The question is at which biaxial strain in the (0001) plane the strain normal to the plane of ZrSiC2 (P3m1) comes to 1.1 %, within 0.1 %. It is settled by r2SCAN calculations run in VASP 6.6.1. Possible settings: -1.5, -0.75, +0.75 and +1.5 % only.

A first calculation at -0.75 % yields 0.5 %. Current result too low, and a crystal that is stretched in a plane usually gets thinner across it, so the search moves to -1.5 %. Result: 1.1 %. Target reached within the tolerance after two runs, so no further runs are needed.